At what biaxial strain in the (001) plane does Ba2TiPbO6 (Fm-3m) get a mean nearest-neighbour distance of 2.1548 Å, within 0.0030 Å? Calculations with PBEsol in Quantum ESPRESSO answer that. Settings other than -3.6, -2.4, -1.2 and 0 % could not be run, so only those values are covered.

At 0 %, the first calculation comes out at 2.1722 Å. Given that stretching a crystal usually moves its atoms apart and that the result is too high, -2.4 % is next. That run returned 2.1376 Å.

The last two results, joined by a straight line, hit the target at roughly -1.2 %. So next is -1.2 %, giving 2.1549 Å. That is within tolerance of the target, so the search stops here.